**Looking through films with (100) faces that contain silicon for a set value of work function**

We are looking for a crystal with a work function of 4.614 eV, give or take 0.070 eV, among 12 films with (100) faces that contain silicon. Each candidate is calculated in turn with PBEsol, using VASP.

Earlier calculations give the following values of mean nearest-neighbour distance for the candidates.

| candidate | crystal structure | film | mean nearest-neighbour distance (Å) |
|---|---|---|---|
| VCoSi(100) | Pnma | 8.9 Å | 2.307 |
| ZrCo2Si2(100) | I4/mmm | 7.4 Å | 2.322 |
| SrSi2(100) | I4_1/amd | 8.8 Å | 2.583 |
| TiMnSi2(100) | Pmn2_1 | 7.5 Å | 2.380 |
| CaSi(100) | Cmcm | 11.2 Å | 2.726 |
| TiNiSi2(100) | Pmn2_1 | 5.7 Å | 2.393 |
| ZrNiSi2(100) | Pmn2_1 | 3.9 Å | 2.405 |
| Pt2Si(100) | I4/mmm | 7.9 Å | 2.431 |
| BaMgSi(100) | P4/nmm | 9.2 Å | 2.901 |
| TiWSi2Ge2(100) | C2 | 6.2 Å | 2.538 |
| LaTiSi2(100) | Pmn2_1 | 7.5 Å | 2.581 |
| LaIrSi3(100) | I4mm | 4.3 Å | 2.524 |

Among films with (100) faces that contain silicon, a larger mean nearest-neighbour distance has mostly gone with a smaller work function in earlier results. The search uses this as a guide. The first candidate is TiNiSi2(100), and its work function comes out as 4.489 eV. That is too low, so a crystal with a smaller mean nearest-neighbour distance is next: TiMnSi2(100), whose mean nearest-neighbour distance is 2.380 Å. It gives 4.487 eV. TiMnSi2(100) went the wrong way, contrary to the rule of thumb. Clearly mean nearest-neighbour distance does not settle the matter on its own, and we carry on. As the result is below the target, the next candidate should have a smaller mean nearest-neighbour distance. ZrCo2Si2(100), at 2.322 Å, comes out at 4.585 eV. This crystal meets the target of 4.614 eV, so no further candidates need checking.